The question here is at which biaxial strain in the (0001) plane the mean nearest-neighbour distance of BaHfFe2O6 (R3) reaches 2.016 Å, within 0.001 Å. Calculations with PBEsol in VASP 6.6.1 answer it. Keep in mind that we can only run the calculations at -3.6, -2.4, -1.2 and 0 %, so the answer has to be one of those settings.

A first run at 0 % gives 2.021 Å. The current result is too high, and stretching a crystal usually moves its atoms apart. Putting those two together, the next setting to try was -1.2 %. It gave 2.016 Å. This is close enough to the target of 2.016 Å, and the search ends after two runs.